# Search over pressure for a target band gap in RbNaPb2Cl6 (P4/mmm)

We look for the pressure that gives RbNaPb2Cl6 (P4/mmm) a band gap of 1.25 eV, to within 0.06 eV, using LDA in GPAW 26.7.0. The setup allows runs at 0, 1.5, 3 and 6 GPa and at no other settings.

First run at 0 GPa: 1.39 eV. Since the first run already uses an extreme setting and its value is too high, the search can only move one way. 1.5 GPa is next and gives 1.09 eV. Neither 0 GPa nor 1.5 GPa gives a result within the tolerance of the target value, although 1.25 eV lies between them and the two settings are neighbours. 0 GPa is closer, at 1.39 eV. Drawing a straight line between the two results, the target falls at about 0.7 GPa.